This search covers 10 crystals that contain germanium and targets a minimum direct gap of 1.83 eV within 0.06 eV. The minimum direct gap is calculated for each candidate in turn, with PBE in PySCF. The crystal structures were relaxed beforehand with PBEsol.

We list the known mean atomic mass for each candidate here.

\begin{tabular}{lrr}
\hline
candidate & structure & mean atomic mass (u) \\
\hline
TiGeO4 & Pnc2 & 30.75 \\
HfTiGe2O6 & P4/mmm & 46.76 \\
Si2Ge & P-3m1 & 42.93 \\
Cs2GePbI6 & Fm-3m & 130.71 \\
GeSnSeS3 & P1 & 61.08 \\
GeSnO4 & Pnc2 & 42.56 \\
Ge2Bi2Te4Se & Cm & 128.07 \\
Cs2GePbCl6 & Fm-3m & 75.84 \\
CsGeBrCl2 & P4/mmm & 71.27 \\
RuGe & zinc blende & 86.85 \\
\hline
\end{tabular}

We are guided by a trend from earlier results for crystals that contain germanium: a higher mean atomic mass mostly comes with a smaller minimum direct gap.

The first candidate is Cs2GePbCl6, with a minimum direct gap of 1.25 eV. Since the value falls short, we try HfTiGe2O6, whose mean atomic mass is lower at 46.76 u. It gives 1.79 eV. That matches the target of 1.83 eV, so this is the crystal sought.